## Adjusting biaxial strain in the (001) plane to reach a given volume per atom in LuAu (CsCl type)

The biaxial strain in the (001) plane that brings the volume per atom of LuAu (CsCl type) to 21.65 Å³ ± 0.03 Å³ is sought, using r2SCAN in GPAW. Permitted settings for the runs are 0, +1, +2 and +3 %. Intermediate values are not available.

Run 1 is at 0 %: 21.54 Å³. The value is too low. Since stretching a crystal usually gives it more volume, the next run uses +2 %, which gives 21.88 Å³. From a straight line through the last two points, the target lies near +0.6 %. At +1 %, the nearest setting, the result is 21.63 Å³. The target is met within the tolerance, which ends the search.